Tuning the minimum direct gap of BP (wurtzite) through the biaxial strain in the (0001) plane

For BP (wurtzite), we look for the biaxial strain in the (0001) plane that brings the minimum direct gap to 2.715 eV, allowing a tolerance of 0.007 eV. Each run is an LDA calculation in CP2K 2026.2. For this question, results are available only for -1, -0.5, 0, +0.5 and +1 %.

At +0.5 %, the first calculation yields 2.745 eV. Since the result is too high and one run does not show which way to move, a second run follows at +1 %. It yields 2.710 eV. The result is within the tolerance of the target value, so no further runs are needed. In total the search took two runs.